**Target density within a set of crystals that contain tin**

This section searches 13 crystals that contain tin for one with a density of 8.25 g/cm³ within 0.10 g/cm³. Each candidate's density is calculated in turn with PBE, using VASP.

For each candidate, the mean atomic mass is available in advance, as follows.

```json
[
  {"candidate": "NbSnSb3", "structure": "R-3m", "mean atomic mass (u)": 115},
  {"candidate": "MgSn4N", "structure": "P4/mmm", "mean atomic mass (u)": 86},
  {"candidate": "Sn3As", "structure": "Cu3Au type", "mean atomic mass (u)": 108},
  {"candidate": "SnS3", "structure": "I4_1/amd", "mean atomic mass (u)": 54},
  {"candidate": "ZnSn2N3", "structure": "P6/mmm", "mean atomic mass (u)": 57},
  {"candidate": "Sn2As", "structure": "Cmcm", "mean atomic mass (u)": 104},
  {"candidate": "Sn2Pb", "structure": "P6/mmm", "mean atomic mass (u)": 148},
  {"candidate": "Sn2TeO2", "structure": "P6/mmm", "mean atomic mass (u)": 79},
  {"candidate": "NbSnTe4", "structure": "P-6m2", "mean atomic mass (u)": 120},
  {"candidate": "Ca3Sn3N2", "structure": "P-3m1", "mean atomic mass (u)": 63},
  {"candidate": "SiSnTeSe3", "structure": "P4/mmm", "mean atomic mass (u)": 85},
  {"candidate": "Ga2SnSe4", "structure": "I-4", "mean atomic mass (u)": 82},
  {"candidate": "BeSn2S3", "structure": "P1", "mean atomic mass (u)": 57}
]
```

Earlier results for crystals that contain tin show that those with a higher mean atomic mass mostly have a higher density, and this guides the choice of candidates.

A first calculation, for NbSnSb3, returns 5.55 g/cm³.

Since the result is below the target, Sn2Pb is chosen next for its higher mean atomic mass of 148 u. Its result is 8.23 g/cm³.

With this the search is complete after two runs: this is the crystal required.